The biaxial strain in the (0001) plane at which CaH2O2 (P-3m1) attains a chosen minimum direct gap

We next determine the biaxial strain in the (0001) plane that gives CaH2O2 (P-3m1) a minimum direct gap of 4.840 eV, within 0.010 eV, through a series of rSCAN calculations in GPAW 26.7.0. Structural relaxation was carried out separately, with PBE+D3(BJ), ahead of these calculations. Runs are available at -1.5, -0.75, 0, +0.75 and +1.5 % and at no other settings.

Our first calculation was done at -0.75 %. It yields 4.968 eV. This is too high. We needed a second point to see which direction helps and chose 0 %, which gives 4.903 eV.

Following a straight line through the two most recent runs, we expect the target around +0.73 %. At +0.75 %, the nearest available setting, we obtain 4.837 eV. This is within the tolerance of the target value, so the search ends here after three runs.